I search 13 crystals that contain cobalt for a density of 13.668 g/cm³, within 0.200 g/cm³, calculating each candidate in turn with PBEsol in VASP 6.6.1.

The candidates and their known mean atomic mass are as follows.

| candidate | mean atomic mass (u) |
|---|---|
| Co2RuSi6 (I4/mmm) | 43.05 |
| CoNi7SiGe7 (Cm) | 62.89 |
| Co3W3SiGe2 (P-6) | 100.18 |
| Co2Ru2Si3Ge (Pm) | 59.61 |
| Al3CoAgPt (P4mm) | 73.80 |
| Co3Cu3Pt2 (P-4m2) | 94.70 |
| Co2PtRh (R-3m) | 103.96 |
| TiTaCo2 (P4/mmm) | 86.67 |
| Fe4Co (I4/mmm) | 56.46 |
| FeCo2PdB4 (Pm) | 40.42 |
| CoAgSn8 (C222) | 111.65 |
| Ta4Co4NiRu (P4/mmm) | 111.93 |
| Mn3Co5 (P3m1) | 57.43 |

Among crystals that contain cobalt, a higher mean atomic mass has mostly gone with a higher density in earlier results, and this guides my choice.

I start with Co2Ru2Si3Ge, which gives 7.821 g/cm³. Since this falls short, the next candidate should have a higher mean atomic mass. I choose CoAgSn8, at 111.65 u, and get 7.960 g/cm³. The result is below the target. Next is Ta4Co4NiRu, with a higher mean atomic mass of 111.93 u, which gives 13.742 g/cm³. This crystal meets the target, and I end the search.